For Mg3Zn2O5 (R-3m), we look for the biaxial strain in the (0001) plane that brings the density to 5.001 g/cm³, to within 0.020 g/cm³, using PBE calculations in the unnamed code. For this, the options are -4.5, -3, -1.5 and 0 %, with nothing outside that list.

The search opens with a run at -1.5 %. The result is 4.897 g/cm³.

So far the result is too low, and stretching a crystal usually lowers its density. That points to -3 %, and the run there gives 5.011 g/cm³.

This result is within tolerance, and the search is done.